We want to find the strain along [001] under uniaxial stress at which TiSi (Cmmm) has a Fermi velocity of 4.76 ×10⁵ m/s, to within 0.01 ×10⁵ m/s. The calculations are done with r2SCAN in Quantum ESPRESSO. The calculations used structures that had first been relaxed with PBEsol. The runs can only be carried out at the following settings: -3.6, -2.4, -1.2 and 0 %.

At 0 %, the first calculation gives 4.99 ×10⁵ m/s.

Because the opening run was made at an extreme setting and already gave a value that is too high, the search can only move in one direction. We continue with -2.4 %, which yields 4.86 ×10⁵ m/s.

Drawing a straight line through the last two results, we expect the target near -4.2 %. The closest setting we can use is -3.6 %. It gives 4.76 ×10⁵ m/s.

At -3.6 %, with 4.76 ×10⁵ m/s, the target of 4.76 ×10⁵ m/s is met after three runs.